**Tuning the mean nearest-neighbour distance of BAs (zinc blende) by biaxial strain in the (001) plane**

Goal: find the biaxial strain in the (001) plane at which the mean nearest-neighbour distance of BAs (zinc blende) reaches 2.1108 Å, within 0.0010 Å. Calculated with PBE in CP2K 2026.2. We can compute at 0, +0.75, +1.5 and +2.25 % and at no other settings.

Run 1, at 0 %, gives 2.0871 Å. +1.5 % is next, because stretching a crystal usually moves its atoms apart and the value so far is too low. It gives 2.1032 Å. A line through the last two points hits the target near +2.21 %. Closest option is +2.25 %. Got 2.1114 Å. This meets the target of 2.1108 Å. Done after three runs.

Table of runs, in order:

```
strain (%),mean nearest-neighbour distance (Å)
0,2.0871
1.5,2.1032
2.25,2.1114
```